We seek, among 14 films that contain potassium, a crystal whose electron affinity equals 4.453 eV to within 0.100 eV. Each candidate is computed in turn with PBEsol in Quantum ESPRESSO. Previously calculated values of the band gap for all candidates are collected in the table that follows.

```
candidate        crystal structure                     film  band gap (eV)
KMg3In2Bi3(100)                  –   7 Å, In at the surface          0.153
KNa2H3S3(100)                    –   11 Å, K at the surface          2.948
KY2AgO4(010)                  C2/m                    8.6 Å          2.488
KAgO2(010)                  P2_1/c                    3.7 Å          1.288
KLaTiO4(100)                P4/nmm                    3.8 Å          3.674
KNaPtC2(11-20)                   –  10 Å, Na at the surface          0.278
KHgSb(11-20)              P6_3/mmc                    9.6 Å          0.780
KSbO2(001)                    C2/c                    6.9 Å          1.886
K2PtCl6(110)                 Fm-3m                    3.4 Å          2.263
KHS(110)                    P2_1/m                    9.5 Å          3.202
KAuCl2(001)                      –  12 Å, Au at the surface          0.674
K5Br2Cl3(100)                 Immm                    4.5 Å          4.435
K2PtC2(11-20)                    –   10 Å, K at the surface          0.595
K4TeSe(11-20)                 R-3m                    8.3 Å          1.723
```

The choice of candidates relies on a trend from earlier results for films that contain potassium: a larger band gap mostly goes with a smaller electron affinity. For KHgSb(11-20), the first candidate, the calculated electron affinity is 3.150 eV. Next is KMg3In2Bi3(100), whose band gap of 0.153 eV is smaller. Its result is 4.372 eV. This identifies the crystal sought, which concludes the search.